# Biaxial strain in the (001) plane needed for a given volume per atom of RbGaO2 (Fd-3m)

The question is at which biaxial strain in the (001) plane the volume per atom of RbGaO2 (Fd-3m) reaches 17.853 Å³, within 0.009 Å³. Calculations with LDA in CP2K answer it. Runs are available only at -2, -1, 0, +1 and +2 %.

The first run, at 0 %, gives 17.833 Å³. So far the result is too low. Because stretching a crystal usually gives it more volume, the search moved to +2 %. That run gave 17.912 Å³. The results at 0 % and +2 % bracket the target. So +1 %, which lies between them, is next. It gives 17.876 Å³. No setting meets the target of 17.853 Å³. The two neighbouring settings 0 % and +1 % give results on either side of it. Both miss the tolerance. The best available setting is 0 %, which gives 17.833 Å³. Linear interpolation puts the target near +0.5 %.

Below is a table of all runs from this description, listed in order of execution.

```
strain (%)  volume per atom (Å³)
0                         17.833
2                         17.912
1                         17.876
```